The question for this part of the work was at what biaxial strain in the (001) plane the volume per atom of K2TaNbO6 (Pm) comes to 12.76 Å³, within 0.01 Å³. We answered it with PET-MAD-S 1.6 calculations in UPET. The calculations could only be carried out at -2.25, -1.5, -0.75 and 0 %, so the answer has to be read from these settings.

Our starting point was -1.5 %, where the calculation gave 12.81 Å³.

The value obtained so far was too high, and since stretching a crystal usually gives it more volume, the search moved to -2.25 %, which gave 12.77 Å³. This lies within the tolerance, so the search ended here after two runs.